This part of the data set looks for a crystal among 12 crystals of space group I-4 whose band gap is 2.664 eV, to within 0.200 eV. Candidates are calculated one after the other with HSE06@PBE in GPAW 26.7.0. The geometries come from an earlier relaxation with PBE and were kept as they were for the present calculations.

Each candidate's mean atomic mass was already known, and these values are collected below.

```
candidate   mean atomic mass (u)
K2ZnSiSe4                   60.9
K2HgSiSe4                   77.8
InPS4                       45.7
Zr2SiGeO8                   34.3
Be2SiGeAs4                  52.3
Zr2HfSiO8                   43.1
K2CdSiSe4                   66.8
In2CdTe4                   121.8
InAgMo2O8                   45.2
GaAuGeSe4                   93.6
Li2ZnSnS4                   40.8
ZnSO4                       26.9
```

Earlier results for crystals of space group I-4 show that those with a higher mean atomic mass mostly have a smaller band gap, and this guided the choice of candidates. The search begins with Zr2SiGeO8, and the calculation gives 6.029 eV. Being above the target, this calls for a higher mean atomic mass. The next candidate is therefore K2HgSiSe4, whose mean atomic mass of 77.8 u leads to 2.238 eV. According to a linear estimate based on the last two results, a mean atomic mass of about 72.9 u should meet the target. Of the remaining candidates, K2CdSiSe4 lies closest at 66.8 u, and the calculation returns 2.795 eV. That result matches the target of 2.664 eV, so this crystal is the one that was sought.